Screening crystals of three elements for a chosen band gap

Among 11 crystals of three elements, we are looking for one with a band gap of 0.890 eV, within 0.100 eV. We compute the band gap for one crystal after another, using WC in GPAW 26.7.0. The geometry of each crystal comes from an earlier relaxation with PBE. We don't have to calculate the mean atomic mass. It is already known for all candidates:

| candidate | mean atomic mass (u) |
|---|---|
| YAlO3 (Imma) | 32.78 |
| SnSiO4 (C222_1) | 35.13 |
| NaAuO2 (C2/m) | 62.99 |
| Ni3Ag2Sn2 (C2/m) | 89.89 |
| NbTl3Se4 (I-43m) | 127.74 |
| Ga2InP3 (Cm) | 57.86 |
| FeCo2Ni (P4mm) | 58.10 |
| Pd2SiGe (Pmn2_1) | 78.39 |
| ZrHfSi2 (P2_1/m) | 81.47 |
| Al4SbAs3 (Cm) | 56.81 |
| Al2GaP3 (Cmc2_1) | 36.10 |

Among crystals of three elements, earlier results show that a higher mean atomic mass mostly comes with a smaller band gap. This guides which candidate we try next.

Starting with Al2GaP3, the band gap is 1.592 eV. Too high. Al4SbAs3, whose mean atomic mass is 56.81 u, is higher in mean atomic mass and gives 0.890 eV. This is the crystal we were looking for, so the search ends here.